The minimum direct gap of crystals that contain germanium and the choice of a candidate

Here the task is to find, among 9 crystals that contain germanium, a crystal with a minimum direct gap of 2.2 eV, within 0.1 eV. The minimum direct gap is calculated in VASP 6.6.1 with SCAN, candidate by candidate. Before these calculations, the structures were relaxed with r2SCAN. The mean atomic mass of each candidate is already known and is listed below.

```
candidate          mean atomic mass (u)
GeSiC2 (P-4m2)                     31.2
SiGeSnS6 (Cc)                      45.8
SiGeSnTe6 (Cc)                    109.4
SiGeSnO6 (Cc)                      35.0
MgGeP2 (P-4m2)                     39.7
Cd2Ag4GeSnS8 (Pm)                  69.0
ZrSiGe2O8 (Cmmm)                   32.7
Si4Ge (I-4m2)                      37.0
SiGeSnSe6 (Cc)                     77.0
```

Previous results for crystals that contain germanium show mean atomic mass and minimum direct gap mostly moving in opposite directions, those with a higher mean atomic mass having a smaller minimum direct gap. This guides the selection.

For SiGeSnO6, the first candidate, the calculated minimum direct gap is 3.4 eV.

The value exceeds the target, so the search moves to a higher mean atomic mass, taking Cd2Ag4GeSnS8 (69.0 u). Its result is 0.8 eV.

A straight line through the last two results puts the target at a mean atomic mass of about 50.7 u. Among the crystals left, SiGeSnS6 comes nearest, with 45.8 u, and it gives 2.3 eV.

This crystal is therefore the one sought, and the search ends.